## Choosing the biaxial strain in the (001) plane that gives Mg3Zn2O5 (C2/m) a wanted volume per atom

We want the biaxial strain in the (001) plane at which Mg3Zn2O5 (C2/m) has a volume per atom of 10.018 Å³, give or take 0.020 Å³. To find it we run PBE+D4 calculations with CP2K. What we have to work with is a fixed set of settings, namely -1.6, -0.8, 0, +0.8 and +1.6 %.

We start at 0 %, which gives 9.809 Å³. The value so far is too low, and since stretching a crystal usually gives it more volume, the next setting to try is +0.8 %, which gives 9.907 Å³. Following a straight line through the last two results lands us near +1.71 %. Running at the closest setting, +1.6 %, we get 10.008 Å³. That is close enough, and with three runs made the search is finished.